## Tuning the mean nearest-neighbour distance of ThOs2B2 (Fddd) by biaxial strain in the (010) plane

Which biaxial strain in the (010) plane gives ThOs2B2 (Fddd) a mean nearest-neighbour distance of 2.271 Å, within 0.001 Å? Runs with SevenNet-l3i5 in SevenNet 0.13.0 settle it. Only 0, +0.5, +1 and +1.5 % are available as settings for the runs.

The first run, at 0 %, gives 2.257 Å. The current result is too low. Because stretching a crystal usually moves its atoms apart, the step goes to +0.5 %. It gives 2.261 Å. A straight line through the last two results points to roughly +1.75 %. We take +1.5 %, the nearest setting available, and get 2.271 Å. That meets the target 2.271 Å within the tolerance. Search complete after three runs.